Screening films that contain gallium for band gap

Among 15 films that contain gallium, which has a band gap of 0.80 eV, within 0.08 eV? We calculate the band gap for one candidate after another with PBE in the unnamed plane-wave code. Earlier calculations give the following values of mean nearest-neighbour distance for the candidates.

```
candidate           crystal structure                     film  mean nearest-neighbour distance (Å)
Mn2AlGa(110)                     Pmmm                    6.5 Å                               2.6175
Ga3InSb2As2(11-20)               P3m1                    6.4 Å                               2.5595
Ga4SbAsP2(11-20)                  R3m                    8.1 Å                               2.4180
Al3Ga3Sb2As4(010)                  Cm                   18.8 Å                               2.5128
Ga2SiGeO7(010)                     Cm                    8.1 Å                               1.7482
AlGa2In2Sb5(11-20)                R3m                    4.5 Å                               2.7000
AlGaInAs3(010)                   Imm2                   10.4 Å                               2.5084
AlGa4InN6(010)                     Cm                    9.8 Å                               1.9201
Ga4SbAs2P(010)                     Cm                    6.2 Å                               2.4536
Zr3Hf2Ga(11-20)                     –  10 Å, Ga at the surface                               2.9709
AlGaO3(100)                      C2/m                    6.0 Å                               1.8247
GaIn3As4(11-20)                   R3m                    8.6 Å                               2.5888
Ga3As2P(010)                     Imm2                    6.0 Å                               2.4228
GaAs(10-10)                  wurtzite                   14.0 Å                               2.4586
Ga3InP4(11-20)                   P3m1                    7.9 Å                               2.3713
```

In earlier results for films that contain gallium, crystals with a larger mean nearest-neighbour distance mostly have a smaller band gap. This rule, which applies to films that contain gallium, directs the search.

1. A first calculation, for Ga4SbAsP2(11-20), yields a band gap of 1.05 eV.
2. The result exceeds the target. We therefore choose AlGaInAs3(010), whose mean nearest-neighbour distance is larger (2.5084 Å), and obtain 0.81 eV.

The search therefore ends with this crystal.